Target: a volume per atom of 17.37 Å³ for BeGeP2 (I-42d), within 0.03 Å³, to be reached by adjusting the strain along [001] under uniaxial stress. Runs use SCAN in GPAW. Calculations are available at -3, -1.5, 0, +1.5 and +3 % and at no other settings.

First run at 0 % gives 17.48 Å³. Next run: −3 %, chosen because the value is too high and stretching a crystal usually gives it more volume. It gives 17.24 Å³. A straight line through the last two runs reaches the target at about −1.4 %. The nearest available setting is −1.5 %, which gives 17.36 Å³. The search ends with this run, as the result lies within the tolerance.